Among 12 crystals of space group Immm that contain ruthenium, one with a density of states near the Fermi level of 1.416 states/eV per atom, within 0.040 states/eV per atom, is wanted. The calculations are done with PBEsol in VASP 6.6.1, candidate by candidate. From earlier calculations, the candidates have the following values of mean nearest-neighbour distance.

\begin{tabular}{lr}
\hline
candidate & mean nearest-neighbour distance (Å) \\
\hline
Ru2MoB4 & 1.997 \\
CoRu2Si6 & 2.301 \\
CoRu3 & 2.430 \\
Pt4Ru & 2.700 \\
Co2RuSi6 & 2.320 \\
NiRu2Si6 & 2.328 \\
Ni2RuSi6 & 2.343 \\
NiRu3 & 2.437 \\
AlRu3 & 2.505 \\
Sc3RuC4 & 1.874 \\
Cu2Ru & 2.475 \\
PtRu3 & 2.557 \\
\hline
\end{tabular}

We can narrow the search with a trend seen in earlier results for crystals of space group Immm that contain ruthenium: those with a larger mean nearest-neighbour distance mostly also have a higher density of states near the Fermi level.

1. First, we calculate Sc3RuC4. The result is 0.360 states/eV per atom.
2. Since the result is below the target, we look for a larger mean nearest-neighbour distance. CoRu3, at 2.430 Å, gives 1.379 states/eV per atom.

That is close enough to 1.416 states/eV per atom, and the search among the crystals is complete.